Finding the share of Te replaced by Se at which BeTe (zinc blende) reaches a target volume per atom

At which share of Te replaced by Se does the volume per atom of BeTe (zinc blende) come to 18.38 Å³, within 0.30 Å³? This was determined from PBEsol calculations in VASP. Only the settings 0, 25, 50, 75 and 100 % are accessible in the present set of runs.

A first calculation at 0 % results in 22.09 Å³. 50 % was tried next, because the first run, made at the end of the range of settings, gave a value that was too high and left candidates on one side only. It gave 19.45 Å³. The linear estimate from the last two runs is about 70 %. Choosing the nearest setting, 75 %, gives 18.18 Å³. No further settings were tried, as this value falls within the tolerance. The search thus required three runs.